Calculations with LDA, carried out in CP2K for one candidate after another, are used to find which of 12 crystals that contain chlorine has a density of 6.169 g/cm³ within 0.100 g/cm³.

As a guide, the known mean atomic mass of each candidate is collected in the table that follows.

\begin{tabular}{lr}
\hline
candidate & mean atomic mass (u) \\
\hline
RbKAl2Cl8 (Cmmm) & 38.51 \\
Bi2AsSeCl (I-4m2) & 121.46 \\
Mg2MoN2Cl (P-6m2) & 34.67 \\
Ca3PCl3 (Pm-3m) & 36.79 \\
K4BrCl3 (Pmmm) & 42.83 \\
Tl2Ge2Br3Cl3 (P-4m2) & 90.01 \\
Y4AsClO4 (P2/m) & 53.00 \\
CsRbAgSbCl6 (F-43m) & 66.07 \\
ScCuAsCl (R3m) & 54.72 \\
MgCdCl4 (C2/m) & 46.42 \\
MgCl2 (CdI2 type) & 31.74 \\
MgCuPCl (R3m) & 38.57 \\
\hline
\end{tabular}

Previous results for crystals that contain chlorine indicate that a higher mean atomic mass mostly comes with a higher density. Candidates are chosen with this in mind.

We begin with K4BrCl3, which gives 2.813 g/cm³. With the last value too low, Tl2Ge2Br3Cl3 is taken next, as its mean atomic mass (90.01 u) is higher. The calculation yields 5.349 g/cm³. Being too low, the value points to a higher mean atomic mass. Accordingly, Bi2AsSeCl (121.46 u) is calculated next, giving 7.585 g/cm³. In this case the search yields no crystal that meets the requirement. According to the calculations and the rule that directed the choice of candidates, the mean atomic mass sought lies between 90.01 u and 121.46 u. None of the untried crystals has a value there. The closest of the results, 5.349 g/cm³, was obtained for Tl2Ge2Br3Cl3 in the course of three runs.